The strain along [0001] under uniaxial stress at which the density of TaCr3Si4 (R3) reaches 6.962 g/cm³ within 0.005 g/cm³ is sought. It is determined by PET-OMat-S calculations with UPET. Results can be obtained at 0, +1, +2 and +3 % and at no intermediate or additional settings.

The first run, at +2 %, gives 6.994 g/cm³. It is known that stretching a crystal usually lowers its density. With the current value too high, +3 % was therefore chosen next, and 6.959 g/cm³ was obtained.

With this, 6.962 g/cm³ is matched within the tolerance after two runs, and the search is closed. Interpolation between the runs places exactly 6.962 g/cm³ at about +2.91 %.